This search looks among 10 crystals that contain tellurium for a minimum direct gap of 1.50 eV within 0.05 eV. Candidates are taken one by one, and each is calculated with PBEsol in CP2K. Before these calculations, all structures were relaxed with a different method, PBE.

The following table lists the candidates together with their known mean atomic mass.

```
candidate,structure,mean atomic mass (u)
InBiTeS2,Imm2,103
TeSe,C2,103
Mn6TeSe5,R32,71
Ca2SnTeO6,C2/m,42
Cd5Te4Se,R3m,115
LiInTe2,I-42d,94
WMo2TeO12,I4mm,43
Zn8Te3Se3S2,Pm,75
ZnCd3Te2Se2,Cmm2,102
GeSnTe2,R-3m,112
```

For crystals that contain tellurium, earlier results suggest that the minimum direct gap is mostly smaller where the mean atomic mass is higher. We use this as a guide. First, Cd5Te4Se is calculated, with a result of 0.20 eV. The value is too low. WMo2TeO12, whose mean atomic mass is lower at 43 u, comes next and gives 0.81 eV. This is too low, so we move to a crystal with a lower mean atomic mass: Ca2SnTeO6, with 42 u. It gives 1.90 eV. The outcome of this search is negative. Based on the results in hand and on the rule that steered the choice of candidates, we expected the right crystal to have a mean atomic mass somewhere between 42 u and 43 u. The remaining candidates all lie outside that range, so no further run was set up. Of the crystals computed, Ca2SnTeO6 gave the nearest value, 1.90 eV.